The task is to find the pressure at which HfWTeS3 (P3m1) has a change in volume per atom of -1.20 %, within 0.20 %. For this, calculations are made with r2SCAN+D3(BJ) in VASP 6.6.1. Calculations can be run only at the following settings: 0.5, 1, 1.5 and 2 GPa.

First, the calculation is run at 2 GPa, giving -4.43 %. A value that is too low was found at the first setting, which lies at the edge of the available range. All remaining candidates are on one side of it. 1 GPa is therefore chosen, and the result is -2.47 %. From the last two runs, a straight line gives about 0.35 GPa for the target. The closest available setting, 0.5 GPa, is chosen, and -1.32 % is found. The required accuracy has been reached, and the search is finished with three runs.